### Searching crystals of space group Fmm2 for a given density

We want to find, among 12 crystals of space group Fmm2, one with a density of 2.5 g/cm³ (within 0.5 g/cm³). Each candidate is calculated in turn using LDA in SIESTA 5.4.2.

Here is the mean atomic mass of every candidate, which is already available.

| candidate | mean atomic mass (u) |
|---|---|
| Si3Ge2C3 | 33 |
| TiAg4Se2S2 | 78 |
| ZnCu2SnSe2S2 | 67 |
| ZnAu2GeSe2S2 | 94 |
| Si3Sn | 51 |
| TaWMo | 154 |
| NiAg10PdSn4 | 107 |
| BP | 21 |
| Pb2Se3S | 114 |
| InB2P3 | 38 |
| TaW7N8 | 99 |
| AlB2N3 | 15 |

Earlier results for crystals of space group Fmm2 suggest that a higher mean atomic mass usually goes with a higher density, and we use that to guide the choice. For the first calculation I took ZnAu2GeSe2S2. The result is 7.0 g/cm³. This is too high. Going to a lower mean atomic mass leads to Si3Sn, at 51 u, which gives 3.5 g/cm³. The linear estimate from the last two results is a mean atomic mass of roughly 39 u. InB2P3, with 38 u, is the closest of those left, and its result is 3.6 g/cm³. The rule of thumb fails for InB2P3, whose result is further off. The mean atomic mass is only part of the picture, so the search continues. Since the result is too high, I moved to a crystal with a lower mean atomic mass, namely Si3Ge2C3 (33 u), which gives 4.2 g/cm³. With Si3Ge2C3 the value went the wrong way, contrary to the expected trend. The mean atomic mass clearly does not determine everything. Since the result is too high, I moved to a crystal with a lower mean atomic mass, namely BP (21 u), which gives 2.1 g/cm³. That is within tolerance, so this crystal is the answer to the search.